**Biaxial strain in the (0001) plane that gives Sc2GaN3 (P-3m1) the wanted maximum zone-centre phonon frequency without LO shift**

Calculations with PBEsol in VASP are used to find a suitable biaxial strain in the (0001) plane for Sc2GaN3 (P-3m1). The target is a maximum zone-centre phonon frequency without LO shift of 664 cm⁻¹. The tolerance is 1 cm⁻¹. The available settings are limited to -1, -0.5, 0, +0.5 and +1 %.

At 0 %, the first run gives 650 cm⁻¹.

The value is too low. One run is not enough to know which way to go. A second run at +1 % provides this. It gives 637 cm⁻¹.

The linear estimate through the two latest points is -1.08 %. Rounded to an available setting, this is -1 %. The calculation there gives 664 cm⁻¹.

This value lies within the tolerance. The search is complete after three runs.